The target is a reflectance at 589 nm of 37.4 % for MoSe2 (P6_3/mmc), with a tolerance of 0.2 %. The setting varied is the biaxial strain in the (11-20) plane. Each run uses HSE06+D3 in VASP 6.6.1. Runs were possible only at the settings 0, +0.8, +1.6 and +2.4 %.

The first run, at +2.4 %, gives 35.7 %. Since the first setting lies at one end of the range, a result that is too low leaves only one side open. The search moves to +1.6 %. This run gives 37.3 %. The result is within the tolerance. No further runs are needed.